The biaxial strain in the (001) plane is varied until the density of CsCdIF2 (Pmmm) equals 5.017 g/cm³ to within 0.005 g/cm³. Each run is a calculation with PBE+D3(BJ) in CP2K. The set of admissible settings is restricted to -1, -0.5, 0, +0.5 and +1 %.

The search begins at 0 %, where the result is 4.989 g/cm³. With the value too low, the relation that stretching a crystal usually lowers its density determines the side on which to continue. The run at -1 % returns 5.043 g/cm³. From the last two points, a linear estimate puts the target at roughly -0.52 %. Using -0.5 %, the nearest available setting, the calculation gives 5.016 g/cm³. This is sufficiently close to 5.017 g/cm³, and the search concludes at this point.